Which of 14 films that contain arsenic has a minimum direct gap of 2.2 eV, within 0.1 eV? The minimum direct gap is calculated with LDA in VASP 6.6.1, one candidate at a time.

Earlier calculations give the mean nearest-neighbour distance of each candidate:

| candidate | crystal structure | film | mean nearest-neighbour distance (Å) |
|---|---|---|---|
| Ga2InSbAs2(11-20) | P3m1 | 8.4 Å | 2.484 |
| Al3As2P(100) | I-4m2 | 7.9 Å | 2.377 |
| GaIn2As3(100) | I-4m2 | 8.3 Å | 2.516 |
| Al3BAs4(11-20) | R3m | 3.8 Å | 2.229 |
| LiBeAs(001) | P4/nmm | 6.1 Å | 2.432 |
| In5Sb3As2(110) | – | 11 Å, As at the surface | 2.705 |
| Ga3As2N(11-20) | P3m1 | 3.7 Å | 2.110 |
| In3AsP2(11-20) | P3m1 | 8.3 Å | 2.521 |
| Al2In3AsP4(11-20) | R3m | 4.0 Å | 2.376 |
| Al3GaSbAs3(010) | Cm | 10.2 Å | 2.450 |
| AlIn2Sb2As(010) | Imm2 | 13.2 Å | 2.605 |
| CeRhAs(010) | Pnma | 6.5 Å | 2.477 |
| InBAs2(11-20) | R3m | 3.8 Å | 2.132 |
| Al2AsP(11-20) | P3m1 | 9.8 Å | 2.353 |

For films that contain arsenic, earlier results link mean nearest-neighbour distance and minimum direct gap: where the mean nearest-neighbour distance is larger, the minimum direct gap is mostly smaller. This trend guides the choice.

Starting with Al3As2P(100), the minimum direct gap comes out as 1.5 eV. The result is too low. With a smaller mean nearest-neighbour distance of 2.132 Å, InBAs2(11-20) is next and gives 1.1 eV. The rule of thumb fails for InBAs2(11-20), whose result moved away from the target. The mean nearest-neighbour distance is therefore not the only thing that counts. Since the value falls short of the target, Ga3As2N(11-20) follows, with a smaller mean nearest-neighbour distance of 2.110 Å. It yields 2.1 eV. This is the crystal sought. It was found after three runs.